Candidate search for a specified density among crystals of space group Cmmm

Among 13 crystals of space group Cmmm, a crystal with a density of 8.674 g/cm³, within 0.500 g/cm³, was sought. Candidates were calculated one after another using PBE in SIESTA.

Values of mean atomic mass, available in advance for all candidates, are listed here.

| candidate | mean atomic mass (u) |
|---|---|
| MnWO4 | 50 |
| BaNi2AsP | 72 |
| BaSr2Sn3O9 | 54 |
| Co2NiPt | 93 |
| Ta2O5 | 63 |
| HfPbO4 | 75 |
| VW3 | 151 |
| GePbS4 | 68 |
| AgW | 146 |
| TaW3 | 183 |
| GaCuF4 | 35 |
| HfTi3N4 | 47 |
| LuMg2B6 | 32 |

For crystals of space group Cmmm, earlier results indicated that density mostly rose with mean atomic mass, with a higher mean atomic mass giving a higher density. Candidates were chosen accordingly. The search began with VW3, whose density came out as 16.102 g/cm³. Since the last result exceeded the target, HfPbO4 was tried next, as its mean atomic mass of 75 u was lower. It gave 8.889 g/cm³. This crystal was within the tolerance of the target, and the search ended after two runs.